For CuAgO (Cmcm), we ask which biaxial strain in the (100) plane gives a strain normal to the plane of −2.300 %, with a tolerance of 0.300 %, and answer it with PBEsol runs in VASP 6.6.1. Runs can be performed at -3, -1.5, +1.5 and +3 %, but not at any intermediate setting.

The first calculation, at −1.5 %, yields 1.542 %. Because a crystal that is stretched in a plane usually gets thinner across it, a value that is too high points toward +1.5 %. That run gives −1.291 %. Drawing a straight line through the latest two points puts the target near +2.6 %. At +3 %, the closest setting, the result is −2.424 %. That result meets the target of −2.300 % within the tolerance, and we stop after three runs.